To find an electron affinity of 3.00 eV, within 0.04 eV, among 8 films with (11-20) faces, I ran PBEsol calculations in Quantum ESPRESSO for one candidate after another.

From earlier calculations, the band gap is already available for all candidates:

\begin{tabular}{lrrr}
\hline
candidate & crystal structure & film & band gap (eV) \\
\hline
AlGa2SbP2(11-20) & – & 8 Å, Sb at the surface & 0.84 \\
Zn4Te2SeS(11-20) & P3m1 & 4.1 Å & 2.83 \\
MgZn3CdSe5(11-20) & R3m & 8.2 Å & 1.93 \\
VGe2Sb(11-20) & R3m & 3.6 Å & 0.30 \\
MgZn2CdS4(11-20) & R3m & 3.9 Å & 2.76 \\
MgCd2S3(11-20) & P3m1 & 6.1 Å & 2.15 \\
Al2SbP(11-20) & P3m1 & 8.2 Å & 1.22 \\
YHSe(11-20) & P-6m2 & 7.6 Å & 1.65 \\
\hline
\end{tabular}

For films with (11-20) faces, previous results indicate that the band gap and the electron affinity tend to move in opposite directions: where the band gap is larger, the electron affinity is mostly smaller. This informs the order of candidates.

Starting with AlGa2SbP2(11-20), the result is 4.20 eV. That is too high, so the next candidate should have a larger band gap: Zn4Te2SeS(11-20), at 2.83 eV. It gave 2.98 eV. The result agrees with 3.00 eV, which identifies this crystal as the one sought.